Effect of biaxial strain in the (001) plane on the volume per atom of HfPtSi (half-Heusler), with a target value in view

Using PBEsol in Quantum ESPRESSO 7.5, I look for the biaxial strain in the (001) plane at which HfPtSi (half-Heusler) reaches a volume per atom of 18.774 Å³, within 0.030 Å³. Runs are available at -1.2, 0, +1.2 and +2.4 % and at no other settings.

I start at 0 % and obtain 18.357 Å³.

Result so far: too low. It is known that stretching a crystal usually gives it more volume, which points to +2.4 %. That run gives 18.758 Å³.

This result lies within the tolerance of the target, and I stop after two runs.